In this exercise, we look for the strain along [11-20] under uniaxial stress at which Ga7InSe7S (P3m1) has a minimum direct gap of 2.02 eV, to within 0.01 eV. The calculations use PBE0@PBE in GPAW. The atomic positions and cell shapes were relaxed with PBE+D3(BJ) first. In this exercise, calculations are limited to -1, 0, +1 and +2 %.

We start at -1 % and get 2.20 eV.

Our first run sat at the end of the range of settings, and its value came out too high. Only settings on one side remain, so we try +1 % next, which gives 2.02 eV. We are within the tolerance now, so the search stops here after two runs.